Mg2SiSnN4 (I-4): biaxial strain in the (100) plane required for a given strain normal to the plane

Objective: a strain normal to the plane of -1.583 % ± 0.200 % for Mg2SiSnN4 (I-4), reached by adjusting the biaxial strain in the (100) plane. Method: PBE, run in VASP. Only -1.5, -0.75, +0.75 and +1.5 % are available as settings for the runs.

At -0.75 %, the first calculation yields 0.736 %. The result so far is too high, and a crystal that is stretched in a plane usually gets thinner across it. On that basis the search continues with +0.75 %, which returns -0.763 %. A straight line through the last two runs reaches the target at about +1.57 %. The nearest available setting, +1.5 %, gives -1.546 %. The search ends here, since the result is close enough to the target. Total: three runs.

All runs from this section are given below in order of execution.

\begin{tabular}{lr}
\hline
strain (\%) & normal strain (\%) \\
\hline
-0.75 & 0.736 \\
0.75 & -0.763 \\
1.5 & -1.546 \\
\hline
\end{tabular}